Here are 12 crystals that contain sulfur. We want one whose elastic constant C33 comes to 110 GPa, within 5 GPa. Candidates are calculated one after another with PET-OMat-S in UPET.

Each candidate's mean nearest-neighbour distance is already known from past calculations. The table gathers them in one place.

```
candidate	mean nearest-neighbour distance (Å)
Mg3HgTe3S (P3m1)	2.692
Co3GeSnS2 (R-3m)	2.299
Al3Fe3S4O4 (R3m)	2.042
Ba2TaSbS6 (R-3)	2.618
CdS (rock salt)	2.752
Zn5Te2S3 (R3m)	2.418
Cd2Hg2SeS3 (P3m1)	2.595
TaS4 (P4/mcc)	2.262
Mn2CdHgS4 (P3m1)	2.476
Cd5TeSeS3 (R3m)	2.615
Mg5Te4S (R3m)	2.706
Na6CS (P-6m2)	2.688
```

Past calculations on crystals that contain sulfur point to a trend. A larger mean nearest-neighbour distance mostly comes with a lower elastic constant C33. This guides the choice of candidates.

Starting with Cd2Hg2SeS3, we get 81 GPa. The result is too low. The next pick is Mn2CdHgS4, with a smaller mean nearest-neighbour distance of 2.476 Å. It returns 89 GPa. That is too low, so the next candidate should have a smaller mean nearest-neighbour distance. The choice is Zn5Te2S3, whose mean nearest-neighbour distance is 2.418 Å. It gives 107 GPa. That result is close enough to the target of 110 GPa. The search ends with this crystal.